A search of crystals of four elements for a specified minimum direct gap

Among 10 crystals of four elements, one is sought whose minimum direct gap equals 2.1 eV within 0.1 eV. The candidates are calculated one after the other with r2SCAN+D3(BJ) in VASP. All calculations use crystal structures that had previously been relaxed with PBE+D3(BJ). The following table gives the mean atomic mass of all candidates, as known beforehand.

| candidate | structure | mean atomic mass (u) |
|---|---|---|
| CuBiPCl | P3m1 | 85 |
| Al2B4P3N3 | Amm2 | 19 |
| GaInSeS | Cm | 74 |
| CdSnSbP | R3m | 96 |
| CuBiAsCl | P3m1 | 96 |
| Na2CuBr2Cl | P3m1 | 51 |
| KBH8O7 | P-1 | 10 |
| CuBiSbCl | P3m1 | 107 |
| Na4SrTe2F2 | P4/mmm | 53 |
| Al2Ga5InSe8 | P3m1 | 72 |

The choice is guided by earlier results for crystals of four elements: where the mean atomic mass is higher, the minimum direct gap mostly takes a smaller value.

The first candidate is GaInSeS, whose minimum direct gap comes out as 1.8 eV.

The result lies below the target. The next choice is therefore Al2Ga5InSe8, whose mean atomic mass of 72 u is lower. Its result is 1.3 eV.

For Al2Ga5InSe8, the result moved in the wrong direction, which shows that the mean atomic mass is not the sole guide. The search is continued. As the value falls short of the target, the next candidate should have a lower mean atomic mass. This is Na2CuBr2Cl, at 51 u, which gives 2.1 eV.

This crystal therefore satisfies the condition, and the search ends after three runs.